Which of 13 crystals of space group C222 has a volume per atom of 23.6 Å³, to within 0.5 Å³? Each candidate is calculated in turn with PBEsol in the unnamed plane-wave code.

The mean atomic mass of each candidate is already known and is listed below.

| candidate | mean atomic mass (u) |
|---|---|
| ZnCd3As8 | 83.50 |
| AlGa2In3P6 | 58.06 |
| Hf2TiGeO8 | 50.46 |
| Cd4AuPd3Pb4 | 149.56 |
| Si2GeO6 | 24.98 |
| NbMo2Si6 | 50.37 |
| GaAlSb2 | 85.06 |
| Ti3SnO8 | 32.53 |
| HfTi3O8 | 37.51 |
| Mg12Co5Ni | 35.83 |
| PdPtSn8 | 125.12 |
| AlGa2In3As6 | 80.03 |
| Zr2HfTiO8 | 44.73 |

Among crystals of space group C222, a higher mean atomic mass has mostly gone with a larger volume per atom in earlier results. The search uses this to pick the next candidate.

The first calculation, for NbMo2Si6, gives a volume per atom of 13.6 Å³. Too low, so PdPtSn8 is chosen next for its higher mean atomic mass of 125.12 u. Its result is 23.5 Å³. The search is complete after two runs, as this is the crystal sought.